At what strain along [010] under uniaxial stress does the uniaxial stress of Sc2S3 (C2/m) reach -1.07 GPa, within 0.10 GPa? We answer this with calculations using PBE in Quantum ESPRESSO 7.5. Only the following settings are available for runs: -1, -0.5, +0.5 and +1 %.

We begin at -0.5 % and obtain -0.49 GPa. Here more stretching needs more tensile stress. With the value so far too high, that places the next run at -1 %, and the result there is -1.03 GPa. This result is close enough to the target of -1.07 GPa, and we stop here after two runs.